We determine the pressure at which the Poisson's ratio of ZrSiO4 (I4_1/amd) reaches 0.3392 to within 0.0020, using PBEsol calculations performed with VASP. In the present work, only the settings 0, 5, 10 and 20 GPa were accessible to calculation.

An initial calculation at 0 GPa yields 0.3006.

A result that is too low at the outermost setting leaves only one direction open. The subsequent run therefore used 5 GPa, for which the value was 0.3122.

A straight line through the last two runs reaches the target at approximately 16.6 GPa. The nearest available setting, 20 GPa, gives 0.3396.

The value thus meets the target of 0.3392 within the stated tolerance, and the search ends here after three runs.